Among 13 crystals of space group Cm, one with a band gap within 0.080 eV of 0.418 eV is sought. Calculations are performed with PW91 in Quantum ESPRESSO for a single candidate at a time. The geometries were taken from an earlier relaxation with PBE. As a basis for the selection, the table lists the previously known mean atomic mass of each candidate.

```
candidate	mean atomic mass (u)
Si4Ge5Sn	59.4
Mg6Te5S	68.0
Cd5Hg5Se8S2	113.0
Sc2AlIn3N6	45.4
Zn6Te5S	88.5
Hg6Te5S	156.1
Y3Sc2InN6	46.3
Ga3InBiSb2P	100.9
Sc2Ge2Te5	97.0
Cd6Te5S	112.0
AlInP2	50.9
AlGaO3	28.9
Zn5Cd5Se8S2	79.2
```

The choice of candidates is guided by earlier results for crystals of space group Cm, in which a higher mean atomic mass mostly accompanies a smaller band gap.

1. The first candidate is Sc2Ge2Te5, with a calculated band gap of 0.690 eV.
2. This is too high, so a crystal with a higher mean atomic mass is taken next. The choice is Cd6Te5S, with a mean atomic mass of 112.0 u, and it gives 0.392 eV.

The search among the crystals is therefore complete, with this crystal meeting the target of 0.418 eV.